This section looks at the mean nearest-neighbour distance of TeO3 (R-3c). We look for the biaxial strain in the (10-10) plane where it equals 1.9288 Å, within 0.0008 Å. All runs use PBEsol in the unnamed code. The runs are limited to -1.6, -0.8, 0, +0.8 and +1.6 %.

At 0 %, the first run gives 1.9339 Å. The value so far is too high. We know that stretching a crystal usually moves its atoms apart. So the next run used -1.6 %. It gave 1.9235 Å. From the last two runs, a straight line puts the target near -0.78 %. We use -0.8 %, which is nearest. This gives 1.9286 Å. This result is within the tolerance. The search took three runs in total.